The question here is which share of In replaced by Al brings the lattice parameter a of In4SbAsP2 (Pm) to 6.966 Å, with a tolerance of 0.030 Å. The runs were done with r2SCAN in VASP. The set of possible settings is limited to 0, 25, 50, 75 and 100 %.

The search begins with a run at 0 %, which gives 7.498 Å.
Since the first run already used a setting at the edge of the range and gave too high a value, only one direction is left. The run with 50 % gives 7.229 Å.
A straight line through the two latest results hits the target at about 99 %. The closest setting is 100 %, with a result of 6.979 Å.
That is within the tolerance, which ends the search after three runs.

For reference, here are all the runs in the order they were carried out.

```
share replaced (%)  a (Å)
0                   7.498
50                  7.229
100                 6.979
```